**Finding the pressure at which SiSn (I-4m2) reaches a target density**

The density of SiSn (I-4m2) should come to 6.02 g/cm³, within 0.02 g/cm³. Calculations in GPAW 26.7.0 with PBEsol show at which pressure this happens. Runs are possible only at 0, 1.5, 3 and 6 GPa.

We start at 0 GPa and get 5.81 g/cm³.

Because pressure raises the density, a value that is too low calls for a step toward 3 GPa. That run yields 6.03 g/cm³. This meets the target of 6.02 g/cm³ within the tolerance, and the search stops.